Share of Be replaced by Zn required for a target density in BeF2 (P6_222)

The aim was a density of 2.466 g/cm³ for BeF2 (P6_222), with a tolerance of 0.020 g/cm³, reached by varying the share of Be replaced by Zn. All runs were done in VASP at the r2SCAN level. Runs were available for 0, 33.3, 66.7 and 100 %, and only for these.

The search began at 100 %, which gave 2.532 g/cm³.

With the first run at the end of the range and its value too high, only one direction was left to search. The run at 33.3 % followed and returned 2.453 g/cm³.

Since this met the target within the tolerance, the search was complete after two runs.